# Searching crystals that contain fluorine for a target effective electron mass

Using r2SCAN+rVV10 in VASP 6.6.1, we calculate the effective electron mass of 10 crystals that contain fluorine one by one until one reaches 0.431 mₑ, within 0.020 mₑ. All structures were first relaxed with r2SCAN. Only then were the listed properties calculated, with a different method.

Earlier calculations give the band gap for every candidate, as listed below.

```
candidate	structure	band gap (eV)
Cs2SiCl5F	I4mm	4.27
Cs2SiF6	Fm-3m	7.97
KCdCO3F	P-6m2	2.57
Cs2SiCl3F3	Fmm2	5.21
KAsF6	R-3	6.41
KMnCO3F	P-6m2	2.84
KZnCO3F	P-6m2	2.04
CsAsF6	R-3	6.64
TlAsF6	R-3	5.34
Cs2SiCl2F4	I4/mmm	6.11
```

For crystals that contain fluorine, previous results suggest a simple guide: where the band gap is larger, the effective electron mass is mostly larger as well. The candidates are picked with this in mind. The search starts with CsAsF6, which gives 0.849 mₑ. Since the result lies above the target, we turn to a crystal with a smaller band gap. This is KZnCO3F, at 2.04 eV, and it gives 0.424 mₑ. The search ends with this crystal, after two runs.